Among 14 crystals of four elements, the aim is to find one with a formation energy of -1.36 eV/atom, within 0.07 eV/atom, calculating one candidate at a time with PBE in CP2K. Values of the mean nearest-neighbour distance, known from earlier calculations, are collected below for all candidates.

```
candidate,structure,mean nearest-neighbour distance (Å)
YSc3AlN5,Cm,2.177
HfTi3CN3,R3m,2.158
TiTa5C2N4,Cm,2.085
Ca2TiGeO6,P4/mmm,2.062
CaLaNi2S6,Fm-3m,2.467
Ge3SnSe2S2,Imm2,2.594
ScTaGePb3,C2,2.943
TaOsSb2O8,I-4,1.956
Zr2InFeCo,Cmmm,2.595
CdHg3Te2S2,P4/mmm,2.880
CdGe2SnO7,C2,1.845
AlIn3Sb2As2,Cmm2,2.650
Na4BN2Cl,P4/mmm,2.099
Ti2PtWSi4,Pm,2.490
```

Among crystals of four elements, a larger mean nearest-neighbour distance has mostly gone with a higher formation energy in earlier results, and the choice of candidates follows this.

1. A first calculation for Zr2InFeCo yields -0.26 eV/atom.
2. Too high a result points to a smaller mean nearest-neighbour distance, and Na4BN2Cl, at 2.099 Å, is calculated next, yielding -0.68 eV/atom.
3. Next comes CdGe2SnO7, chosen for its smaller mean nearest-neighbour distance of 1.845 Å because the last result was too high, and it yields -1.42 eV/atom.

Here the tolerance is met, and this crystal is the one that was looked for.